At which biaxial strain in the (0001) plane does the volume per atom of Ti2MnSnO6 (R3) equal 11.46 Å³, within 0.02 Å³? The question is answered by PBEsol calculations in GPAW. No settings other than -1, 0, +1 and +2 % are accessible to calculation.

A first calculation at -1 % gives a value of 11.21 Å³. At this stage the result was too low. It is known that stretching a crystal usually gives it more volume. Accordingly, the search moved to 0 %, where the calculated value was 11.34 Å³.

Drawing a straight line through the two latest results gives about +0.9 % for the target. The run is made at +1 %, the nearest available setting, and yields 11.46 Å³. This satisfies the tolerance. In total the search comprised three runs.